**Screening of crystals that contain selenium for a target minimum direct gap**

Calculations with HSE06 in VASP 6.6.1 were performed for one candidate at a time, to identify which of 14 crystals that contain selenium has a minimum direct gap of 2.914 eV within 0.090 eV. All crystal structures were relaxed beforehand with r2SCAN. The mean atomic mass of each candidate, known beforehand, is listed below.

| candidate | structure | mean atomic mass (u) |
|---|---|---|
| Zn2Pb2SeS3 | P3m1 | 90.04 |
| Zn2SeS | P-4m2 | 60.45 |
| SrAg2Se2 | P-3m1 | 92.26 |
| CdSe | zinc blende | 95.69 |
| MgZnSe2 | P-4m2 | 61.91 |
| Na2Al2SeS3 | C2 | 34.39 |
| ZnAlGaSe4 | I-4 | 68.28 |
| MgSn2Pb3Se6 | P3m1 | 113.10 |
| Sr2CaSe3 | P-3m1 | 75.37 |
| Al2Au2SeS3 | C2 | 77.88 |
| Mg2GaCuSe4 | I-42m | 62.22 |
| Mg2TeSe | P-4m2 | 63.80 |
| Cd3Se2S | P3m1 | 87.87 |
| Zn3BeSeS3 | R3m | 47.54 |

Among crystals that contain selenium, a higher mean atomic mass has mostly gone with a smaller minimum direct gap in earlier results, and the selection was made accordingly.

The calculation for Na2Al2SeS3, taken first, yields 4.453 eV. Since the value exceeds the target, Mg2TeSe was taken next because of its higher mean atomic mass of 63.80 u. The result is 2.814 eV. Linear estimate: a mean atomic mass of about 62.01 u. Nearest remaining candidate: MgZnSe2, with 61.91 u. Result: 2.923 eV. With this result within the tolerance, the search is complete. It required three runs.